The question addressed is which of 11 selenium-doped crystals that contain nitrogen reaches a substitution energy of 2.780 eV, within 0.200 eV. The substitution energy is obtained candidate by candidate from MACE-MPA-0 calculations in MACE 0.3.16. The table below lists the distance to the site's neighbours of the candidates, taken from earlier calculations.

```
candidate,crystal structure,defect,mean distance to neighbours (Å)
ScInN2,P4/mmm,"Se-doped, cell of 32 atoms",2.532
AlGa3In2N6,P3m1,"Se-doped, cell of 48 atoms",2.426
Sc5AlN6,P2/m,"Se-doped, cell of 24 atoms",2.512
Si2N2O,Cmc2_1,"Se-doped, cell of 60 atoms",2.205
Ge3N4,P6_3/m,"Se-doped, cell of 28 atoms",2.380
Ga2PN,Cm,"Se-doped, cell of 32 atoms",2.481
Hf2IBrN2,–,"Se-doped, sheet, cell of 24 atoms",2.980
Si3Ge3N8,R3,"Se-doped, cell of 28 atoms",2.287
TaNbCN,P3m1,"Se-doped, cell of 36 atoms",2.441
Al3Ga4BAs4N4,P3m1,"Se-doped, cell of 32 atoms",2.435
BN,wurtzite,"Se-doped, cell of 48 atoms",1.795
```

Among selenium-doped crystals that contain nitrogen, a larger distance to the site's neighbours has in earlier results mostly gone with a lower substitution energy, and the selection is guided accordingly.

Se-doped Al3Ga4BAs4N4 is calculated first. Its substitution energy is −0.367 eV. This is too low, so a crystal with a smaller distance to the site's neighbours is taken next. The choice is Se-doped Si2N2O, with a distance to the site's neighbours of 2.205 Å, and it gives 5.386 eV. The last two results, joined by a straight line, point to a distance to the site's neighbours of about 2.309 Å. Calculation for the nearest remaining candidate, Se-doped Si3Ge3N8 with 2.287 Å, returns 2.824 eV. This crystal therefore meets the target of 2.780 eV, and the search concludes after three runs.